## Candidates among crystals with the zinc-blende structure for a chosen lattice parameter a

Which of 11 crystals with the zinc-blende structure has a lattice parameter a of 6.369 Å, to within 0.090 Å? Each candidate is calculated in turn with RPBE in SIESTA. The mean atomic mass of each candidate is already known and is listed below.

```
candidate  mean atomic mass (u)
WC                         97.9
NbN                        53.5
BN                         12.4
SnC                        65.4
SiC                        20.0
GeSn                       95.7
MgSe                       51.6
PbSe                      143.1
AlN                        20.5
HgTe                      164.1
AlAs                       51.0
```

For crystals with the zinc-blende structure, previous results suggest that the lattice parameter a is mostly larger when the mean atomic mass is higher, and the candidates are chosen with this in mind.

The first candidate is HgTe, with a lattice parameter a of 6.649 Å.

Since this lies above the target, the next candidate is PbSe, with a lower mean atomic mass of 143.1 u. It gives 6.996 Å.

PbSe goes against the expected trend, moving the result away from the target. Other factors besides the mean atomic mass must matter. As the result is too high, the search moves to a lower mean atomic mass, choosing GeSn (95.7 u). This gives 6.323 Å.

At 6.323 Å, GeSn falls within the tolerance, and the search ends after three runs.